Using VASP at the PBEsol level, we search for the biaxial strain in the (001) plane at which the volume per atom of YTaO4 (P2/c) equals 12.499 Å³ within 0.030 Å³. The set of settings at which runs were possible comprises -1.2, 0, +1.2 and +2.4 % and no others.

The search starts at 0 % and returns 12.110 Å³. The current value is too low. As stretching a crystal usually gives it more volume, the appropriate next setting is +1.2 %, for which the calculation returned 12.304 Å³.

A linear estimate from the last two runs gives about +2.4 %. The nearest setting that can be used is +2.4 %, yielding 12.501 Å³. The value thus meets the target of 12.499 Å³ within the stated tolerance, and the search ends here after three runs.